### The shear strain between [001] and [100] at which YAlGaN3 (Cm) reaches a set band gap

This section looks for the shear strain between [001] and [100] that gives YAlGaN3 (Cm) a band gap of 2.215 eV, within 0.006 eV. All runs use PBEsol in SIESTA. Calculations are available only at 0, +1.5, +3 and +4.5 %.

A first calculation at 0 % yields 2.251 eV. The first run used an extreme setting. Its value was too high. Only settings on one side remain. The next run uses +3 %. It gives 2.175 eV. A linear estimate from the last two runs puts the target near +1.4 %. The closest setting that can be used is +1.5 %. The run there gives 2.214 eV. The tolerance is met. The search took three runs in total.